### Matching a target bulk modulus within crystals of space group I4/mmm that contain oxygen

Task: among 11 crystals of space group I4/mmm that contain oxygen, find one with a bulk modulus of 27 GPa, within 5 GPa. Method: PBEsol. Program: Quantum ESPRESSO. One candidate per run. The candidates and their formation energy, as known from earlier calculations, are as follows.

```
candidate,formation energy (eV/atom)
Ba2ZrO4,-3.1881
K2SrNb2O7,-2.7252
Mg2ZnO3,-2.3161
Cs2HgO2,-1.1086
Mg4ZnO5,-2.5038
Sr4Sb2O,-1.6300
K2SrSb2O7,-1.8663
K2HgO2,-1.1263
InO,-1.3968
Na2HgO2,-1.1127
Rb2HgO2,-1.0931
```

Earlier results for crystals of space group I4/mmm that contain oxygen show a trend. Those with a higher formation energy mostly have a lower bulk modulus. This guides the choice of candidates.

Start with Ba2ZrO4. The run gives 119 GPa. The last result is too high, so the search moves to a higher formation energy. K2SrSb2O7 (−1.8663 eV/atom) gives 93 GPa. Above the target. Next candidate: Rb2HgO2, with a higher formation energy of −1.0931 eV/atom. Result: 28 GPa. It meets the target of 27 GPa within the tolerance. The search stops after three runs.